### Biaxial strain in the (100) plane required for a given density of NbWSeS3 (C2/m)

This section determines the biaxial strain in the (100) plane for which the density of NbWSeS3 (C2/m) is 6.538 g/cm³ within 0.020 g/cm³. All runs use PBE+D3(BJ) in VASP 6.6.1. Runs are available at -1.5, -0.75, 0, +0.75 and +1.5 % and at no intermediate or further settings.

The first calculation is done at 0 % and gives 6.699 g/cm³. So far the result is too high. From physics, stretching a crystal usually lowers its density. Accordingly, +0.75 % was run next, and it gave 6.612 g/cm³. A linear estimate based on the last two runs gives +1.39 %. This is rounded to the nearest available setting, +1.5 %, which gives 6.527 g/cm³. The result is within the tolerance, which ends the search. In total, three runs were needed.